Which of 13 crystals of space group P3m1 that contain nitrogen has a minimum direct gap of 0.41 eV, within 0.10 eV? The minimum direct gap is calculated for one candidate at a time with PBE in VASP. For all candidates, the mean atomic mass is available in advance, as follows.

| candidate | mean atomic mass (u) |
|---|---|
| InB2PN2 | 32.57 |
| Y3Sc2InN6 | 46.29 |
| Y3Sc2AlN6 | 38.97 |
| Al4GaBN6 | 22.71 |
| Al3In5N8 | 47.94 |
| YAl2InN4 | 39.21 |
| Y3Sc2GaN6 | 42.53 |
| GaInB2N4 | 32.77 |
| ScIn3N4 | 55.68 |
| Ga5In3N8 | 50.32 |
| YAl7N8 | 24.36 |
| GaAl3N4 | 25.84 |
| Sc3AlGa2N6 | 32.11 |

For crystals of space group P3m1 that contain nitrogen, previous results indicate that the minimum direct gap is mostly smaller where the mean atomic mass is higher. The choice of candidates is guided accordingly. The first candidate is Sc3AlGa2N6, with a minimum direct gap of 2.56 eV. Being too high, the last result points to a higher mean atomic mass. Ga5In3N8, with 50.32 u, is calculated next and gives 0.21 eV. A linear estimate places the target at a mean atomic mass of about 48.77 u. The closest remaining choice, Al3In5N8 with 47.94 u, returns 0.34 eV. With this result inside the tolerance, the crystal is identified and the search stops.